For Ga2AsP (P-4m2), the aim is a mean nearest-neighbour distance of 2.369 Å within 0.001 Å, reached by varying the biaxial strain in the (001) plane. The runs use LDA in SIESTA. Runs can be carried out at -3, -2, -1 and 0 %, and at no other setting.

A first calculation at 0 % yields 2.379 Å. Physical reasoning fixes the next step. The present value is too high, and stretching a crystal usually moves its atoms apart, so the search continues with −2 %, giving 2.361 Å. By a linear estimate through the last two points, the target lies at about −1.1 %. The next run therefore uses −1 % and gives 2.370 Å. With the result inside the tolerance, the search is complete after three runs.